**Determination of the share of Sr replaced by Ba required for a target mean nearest-neighbour distance in SrS (rock salt)**

For SrS (rock salt), the share of Sr replaced by Ba required to bring the mean nearest-neighbour distance to 3.094 Å, within 0.010 Å, was established by a series of PBE calculations with VASP. No runs are possible at settings other than 0, 25, 75 and 100 %.

At 100 %, a value of 3.228 Å was obtained.

The first run sat at the edge of the available settings and exceeded the target. The search therefore moved inward to 25 %, where the result was 3.089 Å.

This result agrees with the target within the tolerance, so that no further runs were required.